Our aim was to identify, among 14 crystals of space group Cm, a crystal with a density of 4.73 g/cm³ to within 0.30 g/cm³. Each candidate's density was calculated in turn with PET-OMat-S in UPET. For each candidate we already had the mean atomic mass, as shown in the following table.

| candidate | mean atomic mass (u) |
|---|---|
| Ni3Sn2Bi2 | 118.8 |
| Zn3Ga3Sb2AsS3 | 68.3 |
| CaMnSeS | 51.5 |
| TaCr5N6 | 43.7 |
| NaLiVO2 | 22.6 |
| ZrTaNbGa9 | 82.7 |
| Ge2Sb2Se5 | 87.1 |
| AlGa2InP4 | 50.6 |
| ScAl2N3 | 23.5 |
| ZnCd2Hg3Te3S3 | 114.2 |
| Sc4GaB2N7 | 26.4 |
| Hf3W3C5 | 104.3 |
| Ge2BiSbS5 | 70.7 |
| Si9Ge | 32.5 |

Earlier results for crystals of space group Cm show that those with a higher mean atomic mass mostly also have a higher density, and this was used to guide the choice of candidates. The search opened with ScAl2N3, which gave 3.34 g/cm³. That was lower than wanted, so the search continued with Si9Ge, which has a higher mean atomic mass at 32.5 u. Its result was 2.61 g/cm³. With Si9Ge, the result moved away from the target instead of toward it, a reminder that the mean atomic mass does not decide everything. The search continued. Since the value lay below the target, the next candidate was CaMnSeS, which has a higher mean atomic mass of 51.5 u, and its calculation returned 3.94 g/cm³. The last two results, joined by a straight line, suggest a mean atomic mass of about 62.8 u. The nearest remaining candidate is Zn3Ga3Sb2AsS3 (68.3 u), for which we found 4.68 g/cm³. This is the crystal that was sought, so the search ended here after four runs.